The aim here is to find the biaxial strain in the (0001) plane at which Sc4In3N7 (R-3m) has a mean nearest-neighbour distance of 2.2936 Å, give or take 0.0020 Å, using calculations with PBE in Quantum ESPRESSO. Only certain settings are open to the calculations here, namely -2, -1, 0, +1 and +2 %.

Starting at 0 %, we obtain 2.2808 Å. So far the value is too low. Since stretching a crystal usually moves its atoms apart, the next setting to try is +1 %, which gives 2.2925 Å. The result is within the tolerance, so the search finishes after two runs.